Suppose we want a crystal with a surface energy of 0.7 J/m², give or take 0.1 J/m², among 11 films with (11-20) faces. We calculate the surface energy of the candidates one by one with PET-MAD-S 1.6, using UPET. Earlier calculations already give the mean nearest-neighbour distance of each candidate, as listed in the following table.

```json
[
  {"candidate": "CsNaCl2(11-20)", "crystal structure": "R-3m", "film": "11.1 Å", "mean nearest-neighbour distance (Å)": 2.904},
  {"candidate": "B2SbAs(11-20)", "crystal structure": "R3m", "film": "7.0 Å", "mean nearest-neighbour distance (Å)": 2.085},
  {"candidate": "SrCaCu2Sb2(11-20)", "crystal structure": "P-3m1", "film": "4.5 Å", "mean nearest-neighbour distance (Å)": 2.647},
  {"candidate": "Sn2SeS(11-20)", "crystal structure": "R-3m", "film": "4.2 Å", "mean nearest-neighbour distance (Å)": 2.656},
  {"candidate": "InAuSb2(11-20)", "crystal structure": "R3m", "film": "4.5 Å", "mean nearest-neighbour distance (Å)": 2.655},
  {"candidate": "K4BeAsP(11-20)", "crystal structure": "R3m", "film": "5.7 Å", "mean nearest-neighbour distance (Å)": 2.620},
  {"candidate": "SnPbSeS(11-20)", "crystal structure": "R3m", "film": "6.3 Å", "mean nearest-neighbour distance (Å)": 2.655},
  {"candidate": "AlSb(11-20)", "crystal structure": "wurtzite", "film": "6.5 Å", "mean nearest-neighbour distance (Å)": 2.638},
  {"candidate": "Ge3C(11-20)", "crystal structure": "P3m1", "film": "8.9 Å", "mean nearest-neighbour distance (Å)": 2.137},
  {"candidate": "ZnCdTe2(11-20)", "crystal structure": "R3m", "film": "9.0 Å", "mean nearest-neighbour distance (Å)": 2.657},
  {"candidate": "AlGa4Sb5(11-20)", "crystal structure": "R3m", "film": "4.3 Å", "mean nearest-neighbour distance (Å)": 2.614}
]
```

Earlier results for films with (11-20) faces show that those with a larger mean nearest-neighbour distance mostly have a lower surface energy. We used this to guide our choice of candidates.

The first candidate is Sn2SeS(11-20), and its surface energy comes out as 0.1 J/m². We need to bring the value up, so the next crystal should have a smaller mean nearest-neighbour distance. We pick Ge3C(11-20) (2.137 Å) and get 0.6 J/m². This crystal is therefore the one we set out to find, with 0.7 J/m² as the target, and no further candidates needed checking.